**Searching crystals of space group R3m that contain sulfur for a target shear modulus**

We have 11 crystals of space group R3m that contain sulfur and want one whose shear modulus is 12.6 GPa, give or take 0.5 GPa. We calculate the shear modulus for one candidate after another with PET-OMat-S in UPET. We know the volume per atom of every candidate from earlier calculations. The table shows them.

| candidate | volume per atom (Å³) |
|---|---|
| KCrSeS | 22.3 |
| GeS | 21.1 |
| Sn4SeS7 | 24.7 |
| Mg2Zn2CdS5 | 22.5 |
| NaBiSeS | 26.0 |
| CdPb3Se2S2 | 26.8 |
| Rb4MoSe3S | 37.4 |
| Cu4SeC4S3N4 | 18.1 |
| MgHg4SeS4 | 26.9 |
| Cd5Se4S | 29.1 |
| ZnCuTeS | 22.5 |

Here the volume per atom helps us. For crystals of space group R3m that contain sulfur, earlier results show that a larger volume per atom mostly means a lower shear modulus, so we pick candidates accordingly.

We start with MgHg4SeS4, and its shear modulus comes out at 16.3 GPa. That is too high, so we pick a crystal with a larger volume per atom: Cd5Se4S, at 29.1 Å³, which gives 15.6 GPa. Since we're above the target, we try Rb4MoSe3S, with its larger volume per atom of 37.4 Å³. It gives 6.5 GPa. Look at what the three runs give us. Together with the search rule, they say the crystal we want has a volume per atom between 29.1 Å³ and 37.4 Å³, with 12.6 GPa as the aim. No candidate we have not tried yet lands in that range, so the search stops here. The nearest value belongs to Cd5Se4S, at 15.6 GPa.